A sequence of runs with PBEsol in VASP is carried out to identify the share of B replaced by Al at which the volume per atom of BP (zinc blende) equals 15.89 Å³ within 0.40 Å³. The settings considered here are restricted to 0, 25, 50, 75 and 100 %.

The first run, at 25 %, yields 13.68 Å³. The value is too low. To determine which way the setting should be changed, a further run is performed at 75 %, which gives 18.00 Å³. From a straight line through the two most recent results, the target is expected at about 51 %. The run is made at 50 %, the nearest available setting, and gives 15.70 Å³. The result is therefore sufficiently close to the target of 15.89 Å³, and no further runs were needed.